# On the share of Cu replaced by Pd at which Co2Cu (P2/m) attains a prescribed lattice parameter b

The question is at which share of Cu replaced by Pd the lattice parameter b of Co2Cu (P2/m) reaches 2.502 Å, to within 0.001 Å. Calculations with UPET at the PET-OMat-S level are used to answer it. Calculations are, however, available only at 0, 8.33, 12.5 and 25 %, so the answer must be drawn from these settings alone.

The first run, at 8.33 %, gives 2.499 Å. As the value is below the target and the direction is not yet known, a second point is taken at 12.5 %, giving 2.502 Å. The target of 2.502 Å is thereby met to within the tolerance, and the search stops here.